**Searching crystals of space group C2/m for a wanted formation energy**

The question here is which of 11 crystals of space group C2/m reaches a formation energy of −1.75 eV/atom, give or take 0.10 eV/atom. We calculated the formation energy one candidate at a time, using r2SCAN+rVV10 in the unnamed code.

The known mean atomic mass values of the candidates are these:

```
candidate   mean atomic mass (u)
Bi4Te3S3                     131
TaPt5                        193
Na2Nb4O11                     35
Ga3SeS2                       59
Y2Si2O7                       31
As4Te3S3                      78
Ba2SiN2Cl2                    57
ZrPtS4                        69
Lu2Pb2O7                      80
ScIn2Cu3O6                    47
Sb4Te3S3                      97
```

Among crystals of space group C2/m, earlier results show that a higher formation energy is mostly found where the mean atomic mass is higher. This guided our choice.

We started with Bi4Te3S3, which gives −0.33 eV/atom. This is higher than we want, so we went to ZrPtS4, whose mean atomic mass of 69 u is lower. We get −1.09 eV/atom. The result is too high. ScIn2Cu3O6, with a mean atomic mass of 47 u, is a candidate with a lower mean atomic mass, and it gives −1.76 eV/atom. That does it. ScIn2Cu3O6 comes out at −1.76 eV/atom, and we reached the target of −1.75 eV/atom in three runs.